It was to be found which of 14 crystals of space group P3m1 reaches a minimum direct gap of 1.98 eV, within 0.09 eV. For this, the candidates were calculated one at a time with PW91, using GPAW 26.7.0. The crystal structures had been relaxed with r2SCAN before these calculations were made. The candidates are listed below together with their mean atomic mass, known from before.

| candidate | mean atomic mass (u) |
|---|---|
| ZnSiN2 | 30 |
| B3SbAs2 | 51 |
| Sc3Al2BN6 | 24 |
| Zn2BeSeS2 | 47 |
| GeSn2Te2Se | 107 |
| Al2Ga3BN6 | 30 |
| Al2In3BN6 | 41 |
| ZrSiC2 | 36 |
| HfSiC2 | 58 |
| Zn2SeS | 60 |
| Y3Al2BN6 | 35 |
| MgZnCd4S6 | 61 |
| BaGaGeH | 70 |
| SrGaGeH | 58 |

Among crystals of space group P3m1, earlier results indicate that the minimum direct gap is mostly smaller where the mean atomic mass is higher. This served as a guide in the search.

1. The search was started with SrGaGeH, which gave 0.50 eV.
2. Too low a result was obtained, and the next candidate, Sc3Al2BN6, was picked for its lower mean atomic mass of 24 u. Its result is 2.68 eV.
3. By a linear estimate through the last two results, the target lies at a mean atomic mass of about 35 u. Among the remaining candidates, Y3Al2BN6 is closest, at 35 u, and gave 1.99 eV.

The target of 1.98 eV is met within the tolerance, so this crystal is the one that was sought.